Target: a strain normal to the plane of 1.642 % for AlPt3 (Cu3Au type), within 0.200 %. Calculations with PBEsol in Quantum ESPRESSO search over biaxial strain in the (111) plane. The search is limited to runs at -2, -1, +1 and +2 %.

Run one: +2 %, with -1.574 %. The value so far is too low. Since a crystal that is stretched in a plane usually gets thinner across it, the next run uses -1 %, which gives 0.777 %. A straight line through the last two runs reaches the target at about -2.1 %. The nearest available setting, -2 %, gives 1.563 %. That meets the target of 1.642 % within tolerance. The search stops here, after three runs.